In-plane stress of Al5GaN6 (P31m) tuned by biaxial strain in the (11-20) plane

Task: find the biaxial strain in the (11-20) plane at which the in-plane stress of Al5GaN6 (P31m) reached -3.690 GPa, within 0.800 GPa. Calculations were run with PBE in ABINIT. We could run the calculations at -2, -1, +1 and +2 %, and at no other settings.

First run at +2 %: 7.501 GPa. The value so far was too high. Since more stretching needs more tensile stress, the next run used -1 %, on the side this pointed to, and gave -3.998 GPa.

The result lay within the tolerance, so the search stopped there. Interpolated between runs: exactly -3.690 GPa at about -0.92 %.